At which pressure does the mean nearest-neighbour distance of Al (fcc) come to 2.865 Å, within 0.004 Å? This is determined by calculations with EAM in LAMMPS. The available settings are limited to 0, 1.5, 3, 4.5 and 6 GPa, and no runs are possible in between.

Starting at 6 GPa, the result is 2.793 Å. Status: the value is too low. It is known that pressure usually brings the atoms closer together. Setting 4.5 GPa lies on the side this indicates, and its result is 2.811 Å. The last two runs, joined by a straight line, point to roughly 0.0 GPa. Run at 0 GPa: 2.864 Å. That meets the target of 2.865 Å within the set tolerance, so no further runs are needed.

The runs described above are listed below in the order in which they were carried out.

```
pressure (GPa)  mean nearest-neighbour distance (Å)
6                                             2.793
4.5                                           2.811
0                                             2.864
```